### Search over pressure for a given density of TiIr3 (Cu3Au type)

The question is at which pressure the density of TiIr3 (Cu3Au type) comes to 18.888 g/cm³, within 0.020 g/cm³. The runs use HISS in the unnamed plane-wave code. The available settings are 0, 2, 4, 6 and 8 GPa. No other setting can be run.

First run at 0 GPa. Result: 18.576 g/cm³. The value so far is too low. Since pressure raises the density, the next setting is 4 GPa. It gives 18.783 g/cm³. A linear estimate from the last two runs gives about 6.0 GPa. The run is made at 6 GPa, the nearest setting. Result: 18.883 g/cm³. This matches 18.888 g/cm³ within the tolerance. The search stops after three runs.